A target band gap among crystals that contain hafnium

Among 11 crystals that contain hafnium, we seek one with a band gap of 3.554 eV, allowing a deviation of 0.200 eV. Each candidate is calculated separately with PBE, using GPAW. The geometries come from an earlier relaxation with PBEsol and were kept as they were for the present calculations.

The following table lists the candidates together with their mean atomic masses, which were available beforehand.

| candidate | mean atomic mass (u) |
|---|---|
| HfSiC2 (Cm) | 57.6 |
| Ba2HfNbO6 (P4/mmm) | 64.2 |
| Ba3HfTi2O9 (Cmm2) | 55.3 |
| ZrHfPb2O6 (P4/mmm) | 78.0 |
| Sr2ZrHfO6 (Amm2) | 54.1 |
| Hf4CN3 (Pm-3m) | 96.0 |
| ZrHf3O8 (P1) | 62.9 |
| HfSi3O8 (C2) | 32.6 |
| Zr3HfSe8 (I-42m) | 90.3 |
| HfMo3N4 (P-3m1) | 65.3 |
| Hf2GeSnO8 (Immm) | 56.4 |

Among crystals that contain hafnium, earlier results indicate that a higher mean atomic mass mostly goes with a smaller band gap, so the search was steered by the mean atomic mass of each candidate. A first calculation, for HfSiC2, returns 0.824 eV. The result is too low. A crystal with a lower mean atomic mass is chosen next, namely HfSi3O8, with 32.6 u, and the calculation gives 5.185 eV. The result is too high. A crystal with a higher mean atomic mass is chosen next, namely Ba3HfTi2O9, with 55.3 u, and the calculation gives 2.253 eV. Since the value lies below the target, the search moves to a lower mean atomic mass and takes Sr2ZrHfO6 (54.1 u), which yields 3.646 eV. That result matches the target of 3.554 eV, so this crystal is the one that was sought.